Ca (fcc): reaching a target Fermi velocity by varying the pressure

Search for Ca (fcc): at what pressure is the Fermi velocity equal to 3.070 ×10⁵ m/s, within 0.020 ×10⁵ m/s? Each run is a PBEsol calculation in FLEUR. Runs are available only at 0, 0.5, 1 and 2 GPa.

Run 1 at 0 GPa gives 3.533 ×10⁵ m/s.
The first run sat at an extreme setting and came out too high. That leaves settings on one side only. 1 GPa is next. It gives 3.283 ×10⁵ m/s.
The last two runs, joined by a straight line, point to about 1.85 GPa. The closest available setting is 2 GPa, which gives 3.062 ×10⁵ m/s.
This meets the target of 3.070 ×10⁵ m/s. No further runs.

The table below gives every run described above, in order.

| pressure (GPa) | mean Fermi velocity (×10⁵ m/s) |
|---|---|
| 0 | 3.533 |
| 1 | 3.283 |
| 2 | 3.062 |